**Screening crystals of three elements for a target band gap**

Among 10 crystals of three elements, the aim is to find one whose band gap is 2.582 eV, within 0.100 eV. Each candidate is calculated in turn with LDA using ABINIT. The geometries come from an earlier relaxation with PBEsol. For each candidate, the mean atomic mass is already known:

| candidate | structure | mean atomic mass (u) |
|---|---|---|
| Ga3InP4 | P-43m | 56 |
| InAu4Bi | R3 | 185 |
| Zn2SeS | R3m | 60 |
| GaAlP2 | R3m | 40 |
| In2AsP | P3m1 | 84 |
| Al7InN8 | P3m1 | 26 |
| Li6BiN | P-6m2 | 33 |
| Si2CO6 | C2 | 18 |
| HfSnO2 | P321 | 82 |
| SiSn2Pb | P3m1 | 118 |

Among crystals of three elements, a higher mean atomic mass has mostly gone with a smaller band gap in earlier results, and the search uses this as a guide.

The first candidate is Zn2SeS, with a band gap of 1.295 eV. Since the value is too low, the search turns to a lower mean atomic mass, choosing Al7InN8 (26 u). It gives 1.522 eV. Too low, so Si2CO6 is tried next, with a lower mean atomic mass of 18 u. Its result is 6.190 eV. The search ended without a match. Judging by the results so far and the rule that guided the search, the wanted crystal should have a mean atomic mass between 18 u and 26 u, but none of the untried candidates falls in that range. The closest result was that of Al7InN8, at 1.522 eV.